At what strain along [100] under uniaxial stress does the band gap of BaTiO3 (P4mm) come to 3.43 eV, within 0.01 eV? Calculations with G0W0@PBE in VASP provide the answer. All structures had first been relaxed using r2SCAN. Only a fixed set of settings could be run, namely -2, -1, 0, +1 and +2 %.

At 0 %, the first calculation yielded 3.36 eV. The result lay below the target, and with only one run the direction was unclear. A run at -2 % gave 3.43 eV. This is within the tolerance, so the search ended there after two runs.